# Control of the minimum direct gap of TiO2 (Pbca) by shear strain between [010] and [001]

The target is a minimum direct gap of 2.869 eV ± 0.006 eV for TiO2 (Pbca). The required shear strain between [010] and [001] is found from LAK runs in VASP. Before these calculations, each structure was relaxed with r2SCAN. Calculations are available only at 0, +1.8, +3.6 and +5.4 %.

The run at 0 % returns 2.820 eV. Since the first run used an end setting and fell short, the remaining candidates lie on one side only. The next run, at +3.6 %, gives 2.870 eV.

This meets the target of 2.869 eV within tolerance, ending the search after two runs. Interpolated, the setting for exactly 2.869 eV is about +3.53 %.